At what pressure does the lattice parameter c of GaInSbAs (Pmm2) reach 6.10 Å, to within 0.01 Å? This question is addressed here by calculations with PBE in GPAW 26.7.0. The set of settings at which calculations were possible is limited to 0, 1.5, 3, 4.5 and 6 GPa.

The starting point is 4.5 GPa, for which the calculation returns 6.06 Å. The search has so far produced a value that is too low. As pressure usually shortens the lattice parameters, the next run is made at 1.5 GPa, which returns 6.15 Å.

On a linear estimate from the last two points, the target should be reached at roughly 3.2 GPa. At 3 GPa, the nearest setting available, the calculation gives 6.10 Å. This lies within the tolerance around the target of 6.10 Å, and the search ends after three runs.